Selection of a crystal with a specified minimum direct gap from crystals of four elements

The search concerned 10 crystals of four elements. A minimum direct gap of 1.27 eV, with a tolerance of 0.10 eV, was to be found, and the candidates were calculated one at a time at the LDA level with GPAW with local orbitals. All structures had been relaxed previously, using r2SCAN.

The table below gives the previously known mean atomic mass of each candidate.

```json
[
  {"candidate": "AgHgAsS3 (Cc)", "mean atomic mass (u)": 79.9},
  {"candidate": "Cd5SnSeS5 (Cm)", "mean atomic mass (u)": 76.7},
  {"candidate": "Zn3BeSeS3 (R3m)", "mean atomic mass (u)": 47.5},
  {"candidate": "ZnCdTeSe (Pmm2)", "mean atomic mass (u)": 96.1},
  {"candidate": "AlGa2B3N6 (Cm)", "mean atomic mass (u)": 23.6},
  {"candidate": "Sc3Al2GaN6 (Amm2)", "mean atomic mass (u)": 28.5},
  {"candidate": "Zn3CdSeS3 (R3m)", "mean atomic mass (u)": 60.5},
  {"candidate": "Mg2SiGeO6 (Cc)", "mean atomic mass (u)": 24.5},
  {"candidate": "MgBeSi2As4 (I-4)", "mean atomic mass (u)": 48.6},
  {"candidate": "AlGa3SbAs3 (Pmm2)", "mean atomic mass (u)": 72.8}
]
```

Among crystals of four elements, a higher mean atomic mass has mostly been found together with a smaller minimum direct gap in earlier results. The choice of the next candidate is guided by this.

For Sc3Al2GaN6, calculated first, the result was 1.69 eV.

Since the last result was too high, a candidate with a higher mean atomic mass was taken. For Zn3BeSeS3 (47.5 u), 2.22 eV was obtained.

For Zn3BeSeS3, the deviation from the target increased, in contradiction to the rule of thumb. Factors other than the mean atomic mass must contribute, and further candidates were considered. Since the last result was too high, a candidate with a higher mean atomic mass was taken. For Zn3CdSeS3 (60.5 u), 1.28 eV was obtained.

This crystal is therefore the one that was sought, and the search is ended.